**Adjusting biaxial strain in the (001) plane to set the maximum zone-centre phonon frequency without LO shift of NiPtW2 (Pmmm)**

The question is at which biaxial strain in the (001) plane the maximum zone-centre phonon frequency without LO shift of NiPtW2 (Pmmm) equals 217.2 cm⁻¹, to within 0.5 cm⁻¹. It is answered by PET-OMat-S calculations carried out in UPET. Runs are available only at the following settings: 0, +0.5, +1 and +1.5 %.

First run: setting +1.5 %, result 220.5 cm⁻¹. The first run used a setting at one end of the available range and gave a value above the target. Only settings on one side remain. The next run uses +0.5 % and gives 213.1 cm⁻¹. Assuming a linear dependence between the last two runs gives +1.05 %. The closest setting available, +1 %, yields 217.5 cm⁻¹. At +1 %, with 217.5 cm⁻¹, the condition is fulfilled, and the search ends after three runs.